The task is to identify which of 12 crystals of space group Pm has a shear modulus within 4.0 GPa of 18.7 GPa, calculating the shear modulus with PBE in the unnamed code for one candidate at a time. The table below lists the volume per atom of every candidate, taken from earlier calculations.

```
candidate      volume per atom (Å³)
Al4SbAsP2                      23.7
Ta2NbCN2                       11.8
Si4GePbN8                      12.1
Ga3AlN4                        11.5
Si2Ge3SnN8                     12.7
Ni2Ru2Si2GeSn                  14.7
Si5GeN8                        11.0
AlGa2As2N                      18.8
La2YAlO6                       17.3
SiGe2SnO8                      10.0
Mg2ZnCdS4                      23.1
LaY3O6                         14.5
```

Within crystals of space group Pm, earlier results link a larger volume per atom to a lower shear modulus in most cases. Candidates are chosen with this in mind. For SiGe2SnO8, the first candidate, the shear modulus comes out at 121.5 GPa. To bring the value down, Mg2ZnCdS4 is chosen for its larger volume per atom of 23.1 Å³. It yields 20.9 GPa. The search therefore ends: this is the crystal sought.